The search looks for the thickness of a film with (100) faces that brings the mean nearest-neighbour distance of MgZn4O5 (C2/m) to 1.9059 Å within 0.0060 Å, using rigid-ion Morse calculations in LAMMPS. Calculations can be run at 4.3, 8.7, 13 and 17.4 Å and at no other settings.

A first run at 13 Å yields 2.0003 Å. The value is too high. With only one run the direction is unknown, so the next run probes 8.7 Å and gives 1.9682 Å. The last step went the right way but not far enough, so the next run is at 4.3 Å, further on. It gives 1.9082 Å. This meets the target 1.9059 Å within the tolerance. The search ends here, after three runs.